Finding the biaxial strain in the (0001) plane at which CaZn2P2 (P-3m1) reaches a target strain normal to the plane

For CaZn2P2 (P-3m1), which biaxial strain in the (0001) plane brings the strain normal to the plane to -1.1 %, within 0.1 %? We calculate it with SCAN, using GPAW 26.7.0. The settings we can actually compute are -2, -1, +1 and +2 %, and no others.

Starting from +1 %, we obtain -0.5 %. We are too high at the moment. We know that a crystal that is stretched in a plane usually gets thinner across it. That points to +2 %, which gives -1.1 %. This is close enough to -1.1 %, within the tolerance. The search ends after two runs.